We search 15 crystals that contain aluminium for one whose volume per atom equals 11.03 Å³ within 0.80 Å³. Each candidate requires a calculation with PET-OMat-S, carried out in UPET 0.3.1. For all candidates, the mean atomic mass is known in advance:

\begin{tabular}{lrr}
\hline
candidate & structure & mean atomic mass (u) \\
\hline
TiAl4Mo & F222 & 41.96 \\
Al3GaIn2P6 & P3m1 & 47.18 \\
AlGaIn2As4 & R3m & 78.25 \\
Sc6Al3Ga2InN12 & P-1 & 32.21 \\
Al2GaBBi4 & P3m1 & 121.30 \\
TiAl2Co & Heusler & 40.19 \\
Al7Si & P4/mmm & 27.12 \\
Al2TlAsC & P4mm & 69.06 \\
Al5GaSb4AsP & Pm & 66.46 \\
ScAl3Ga2N6 & C2/m & 29.12 \\
NbAlCo & Amm2 & 59.61 \\
KSrAl2Au2 & Cm & 95.77 \\
AlGaIn2N4 & Ama2 & 47.80 \\
Rb2AlTlCl6 & P4/mmm & 61.50 \\
Ti2AlCo & P4/mmm & 45.41 \\
\hline
\end{tabular}

For crystals that contain aluminium, earlier results indicate that a higher mean atomic mass mostly goes with a larger volume per atom, and the choice of candidates is guided by this.

Starting with AlGaIn2N4, the volume per atom is found to be 13.49 Å³. The value is above the target, which points to a lower mean atomic mass. Accordingly, TiAl2Co (mean atomic mass 40.19 u) is calculated and gives 13.92 Å³. For TiAl2Co, the value moved away from the target, contrary to the rule of thumb. Evidently the mean atomic mass does not decide the outcome alone, and the search goes on. Since the value lies above the target, ScAl3Ga2N6 follows, with its lower mean atomic mass of 29.12 u. It yields 9.41 Å³. From the last two results, a linear estimate places the target near a mean atomic mass of 33.10 u. Sc6Al3Ga2InN12, with 32.21 u, is the nearest candidate left and gives 10.62 Å³. Since this is within the tolerance, this crystal is the one that was looked for.